# Finding a crystal with a set band gap among crystals that contain magnesium

The task was to find, among 16 crystals that contain magnesium, one whose band gap was 0.84 eV within 0.07 eV. Candidates were calculated one at a time with LDA in SIESTA 5.4.2. Structural relaxation had been done separately, with r2SCAN. For guidance, the mean atomic mass was already available for every candidate, as listed.

```
candidate                  mean atomic mass (u)
MgZnCd3Te5 (R3m)                         106.49
Mg2Zn2CdTe5 (Imm2)                        92.98
MgAg3 (P6_3/mmc)                          86.98
MgMoN2 (P-6m2)                            37.07
MgZrO3 (cubic perovskite)                 32.71
BaMg2 (P6_3/mmc)                          61.98
Mg2Zn3O5 (Imm2)                           32.47
Ca3MgO4 (Pmmm)                            26.07
Mg3CdO4 (Pm-3m)                           31.17
Mg5Hg3SeS7 (P3m1)                         64.17
MgMoN2 (P6_3/mmc)                         37.07
Mg2Hg2Ge3PbAs8 (C2)                       92.14
BaMg2Ge2 (I4/mmm)                         66.24
Mg2FeBr6 (Fm-3m)                          64.88
MgGe2SnN4 (Cm)                            43.04
MgAl2SnO6 (R32)                           29.30
```

Earlier results for crystals that contain magnesium showed that those with a higher mean atomic mass mostly had a smaller band gap, and this guided the choice.

The band gap of Mg2Zn3O5, the first candidate, was 1.57 eV. Too high: the next choice was MgGe2SnN4, whose mean atomic mass was higher at 43.04 u. The result was 0.82 eV. This was the crystal being looked for, and the search ended there.